**Tuning the volume per atom of Cs2IBrO6 (Cm) through the biaxial strain in the (001) plane**

At which biaxial strain in the (001) plane does the volume per atom of Cs2IBrO6 (Cm) come to 20.03 Å³, within 0.03 Å³? Calculations with revPBE+D3(BJ) in SIESTA answer this. At present, the runs are limited to -3, -2, -1 and 0 %.

The first run, at −2 %, gives 20.11 Å³. The value so far is too high. Since stretching a crystal usually gives it more volume, the next run uses −3 %, which gives 19.94 Å³. Neither −3 % nor −2 % gives a result within the tolerance, even though these neighbouring settings enclose the target of 20.03 Å³. The better of the two is −2 %, at 20.11 Å³. A linear estimate between them puts the target at about −2.5 %.